## Determination of the pressure required for a target volume per atom in Cu5W (P6_322)

For Cu5W (P6_322), the pressure required to bring the volume per atom to 11.781 Å³, within 0.030 Å³, was established by a series of r2SCAN calculations with GPAW. Only the settings 0, 3, 6, 9 and 12 GPa could be sampled in the calculations.

A value of 12.440 Å³ resulted from the initial run at 0 GPa. The value obtained so far was too high. Since pressure lowers the volume per atom, the search moved to 6 GPa, which gave 12.074 Å³. Linear estimation from the last two runs gives approximately 10.8 GPa. The calculation was therefore performed at 12 GPa, the nearest setting available, and gave 11.762 Å³. This meets the target: at 12 GPa, a value of 11.762 Å³ is obtained, close to 11.781 Å³, after three runs.